# Screening of films with (11-20) faces for a chosen electron affinity

Here the question is which of 14 films with (11-20) faces reaches an electron affinity of 2.5 eV within 0.1 eV, answered by calculating one candidate at a time with rSCAN in VASP 6.6.1. For every crystal, the structure entering these calculations had first been relaxed with PBE.

From earlier calculations, the band gap is already known for every candidate. These values are collected below.

```
candidate           crystal structure                    film  band gap (eV)
GaAl3N4(11-20)                   P3m1                   7.9 Å          2.740
In6BiSb3As2(11-20)                  –  7 Å, As at the surface          0.526
LiO(11-20)                   P6_3/mmc                   7.9 Å          2.360
ZnGeN2(11-20)                     R3m                   9.7 Å          0.408
Al3Ga2As5(11-20)                  R3m                   8.1 Å          1.386
AlP(11-20)                   wurtzite                  11.7 Å          2.187
In2BiSb(11-20)                      –  7 Å, Bi at the surface          0.367
MgZnO2(11-20)                    R-3m                   9.1 Å          1.538
SrMg2N2(11-20)                  P-3m1                   7.3 Å          0.964
GaAgSbCl(11-20)                   R3m                   8.7 Å          1.696
BaPbSeS(11-20)                    R3m                   9.0 Å          2.204
Mg2GeSe3(11-20)                 P-3m1                   7.9 Å          1.494
BeSe(11-20)                  wurtzite                  14.6 Å          3.565
AlGaPN(11-20)                    P3m1                   5.3 Å          1.278
```

The choice of candidates was guided by earlier results for films with (11-20) faces, in which those with a larger band gap mostly show a smaller electron affinity.

The search opens with In6BiSb3As2(11-20), whose electron affinity comes out at 4.4 eV.

As the value is above the target, LiO(11-20) is chosen next for its larger band gap of 2.360 eV, and it gives 2.5 eV.

Because this result lies within the tolerance, this crystal is the one sought, identified after two runs.